Goal: a mean nearest-neighbour distance of 2.7947 Å for Cd (hcp), within 0.0070 Å, set by biaxial strain in the (0001) plane. All runs are PBEsol calculations in GPAW. The available settings are limited to -4.5, -3, -1.5 and 0 %. No other values can be run.

At −3 %, the result is 2.8385 Å. The current value is too high, and stretching a crystal usually moves its atoms apart. The search therefore moves to −4.5 %. The result there is 2.7946 Å. The target is met within the tolerance, which ends the search.